### Finding a crystal with a given mean nearest-neighbour distance among crystals with the rock-salt structure

Task: among 11 crystals with the rock-salt structure, find one whose mean nearest-neighbour distance is 2.79 Å, within 0.03 Å. Candidates are computed one after another. We use revTPSS in VASP 6.6.1.

The mean atomic mass is known for all candidates. The table gives it.

```
candidate  mean atomic mass (u)
LaAs                        107
LaN                          76
LaP                          85
PbTe                        167
AgCl                         72
SnP                          75
AsTe                        101
CaSe                         60
YBi                         149
NiS                          45
HfN                          96
```

Among crystals with the rock-salt structure, a higher mean atomic mass mostly goes with a larger mean nearest-neighbour distance. Earlier results show this. We use it to pick the next candidate.

The search begins with LaAs. It gives 3.08 Å.

Too high. The next candidate needs a lower mean atomic mass. We take SnP, at 75 u. The result is 2.77 Å.

This crystal meets the target of 2.79 Å. The search stops here.